Tuning the lattice parameter a of HfZn2SnN4 (Pc) by pressure

At which pressure does the lattice parameter a of HfZn2SnN4 (Pc) reach 5.43 Å, within 0.01 Å? Calculations with PET-OMat-S in UPET 0.3.1 answer this. The available settings are limited to 0, 4, 8 and 16 GPa.

The search starts at 0 GPa, which gives 5.49 Å.

It is known that pressure usually shortens the lattice parameters. The value so far being too high, 4 GPa was chosen next and gave 5.43 Å.

The value is close enough to the target, so no further run is needed. The search took two runs.